Germanium vacancies with a prescribed defect formation energy

Problem: which of 15 germanium vacancies has a defect formation energy of 1.665 eV, within 0.400 eV? The defect formation energy is calculated with MACE-MPA-0 in MACE 0.3.16, one candidate at a time.

Previous calculations provide the outward shift of the neighbours of all candidates. They are collected in the following table.

```
candidate  crystal structure                                                defect  mean outward shift of neighbours (Å)
GeSnO4                Pmn2_1                          Ge vacancy, cell of 23 atoms                                   0.1
SiGe3                   C2/m            Ge vacancy (site 2 of 6), cell of 31 atoms                                  -0.3
Ge7Sn                   P3m1            Ge vacancy (site 1 of 7), cell of 31 atoms                                  -0.3
Ge4Te3S                   Pm            Ge vacancy (site 3 of 4), cell of 31 atoms                                   0.0
SiGeSn                  P3m1  Ge vacancy (next to 1 Ge and 3 Sn), cell of 35 atoms                                  -0.4
HfTiGe2O8               Immm                          Ge vacancy, cell of 35 atoms                                   0.2
Si8Ge3Sn                P3m1            Ge vacancy (site 1 of 3), cell of 35 atoms                                  -0.3
Si4Ge3Sn                Pmm2            Ge vacancy (site 1 of 2), cell of 31 atoms                                  -0.6
Si3GeC4                 P3m1                          Ge vacancy, cell of 31 atoms                                   0.1
NbNiGe2               P4/nmm            Ge vacancy (4-fold site), cell of 31 atoms                                  -0.1
In2Ge2O7               Fd-3m                          Ge vacancy, cell of 43 atoms                                   0.2
MgGa2GeN4                I-4                          Ge vacancy, cell of 39 atoms                                   0.2
Si7Ge3Sn2               P3m1            Ge vacancy (site 2 of 3), cell of 35 atoms                                   0.0
Pt2SiGe               Pmc2_1                          Ge vacancy, cell of 31 atoms                                  -0.1
Si2Ge                   C2/m  Ge vacancy (next to 3 Ge and 1 Si), cell of 71 atoms                                  -0.3
```

In earlier results for germanium vacancies, the outward shift of the neighbours and the defect formation energy mostly rise together: a larger outward shift of the neighbours, a higher defect formation energy. This trend guides the search among the candidates.

The search begins with the Ge vacancy in In2Ge2O7, which gives 10.258 eV. Too high, so a smaller outward shift of the neighbours is chosen: the Ge vacancy in SiGeSn, at -0.4 Å. Result: 0.795 eV. The last result is too low, so the next candidate has a larger outward shift of the neighbours: the Ge vacancy in SiGe3, with -0.3 Å. It gives 1.800 eV. The result is within the tolerance, so this is the crystal that was looked for.